The density of TaAs (I4_1md) depends on the biaxial strain in the (001) plane. We seek the setting that gives 12.837 g/cm³, within 0.010 g/cm³, using calculations with LDA in Quantum ESPRESSO. Only the settings -2.25, -1.5, -0.75 and 0 % may be used for runs. Intermediate values are not accessible.

Starting at 0 %, we obtain 12.677 g/cm³. Because stretching a crystal usually lowers its density, a result that is too low tells us on which side of the current setting to look. The next run uses -0.75 % and yields 12.763 g/cm³.

From a linear estimate based on the last two runs, the target should be reached at about -1.40 %. The run at -1.5 %, the nearest possible setting, gives 12.844 g/cm³. This value is close enough to 12.837 g/cm³, and the search is complete after three runs.